Calculations with EAM in LAMMPS are used to find the biaxial strain in the (001) plane at which the density of Cu2AgAu (Pmm2) equals 12.072 g/cm³ to within 0.009 g/cm³. Only the settings -1, -0.5, 0, +0.5 and +1 % were available for the runs.

A first run is made at 0 % and gives 12.172 g/cm³. It is known that stretching a crystal usually lowers its density. With the present value too high, the next run therefore uses +0.5 %, which yields 12.125 g/cm³. Linear estimation from the last two runs gives about +1.06 %. Of the available settings, +1 % lies nearest, and it yields 12.078 g/cm³. Since this result is close enough to the target of 12.072 g/cm³, the search ends.